Here the biaxial strain in the (110) plane is varied until the calculated Fermi velocity of TiN (rock salt) lies within 0.009 ×10⁵ m/s of 7.236 ×10⁵ m/s. All runs use PBEsol in the unnamed code. No runs can be made between the listed settings, which are -0.5, 0, +0.5 and +1 %.

The search begins at 0 %, where the calculation gives 7.307 ×10⁵ m/s. This is too high, and a single run does not show which way the setting should move, so a second run follows at -0.5 %. It gives 7.344 ×10⁵ m/s. Drawing a straight line through the two most recent results puts the target near +0.96 %, so the next run uses the closest available setting, +1 %, and obtains 7.160 ×10⁵ m/s. A linear estimate based on the last two runs gives about +0.38 %, and the run at the nearest available setting, +0.5 %, results in 7.233 ×10⁵ m/s. Since the result falls inside the tolerance, the search is complete after four runs.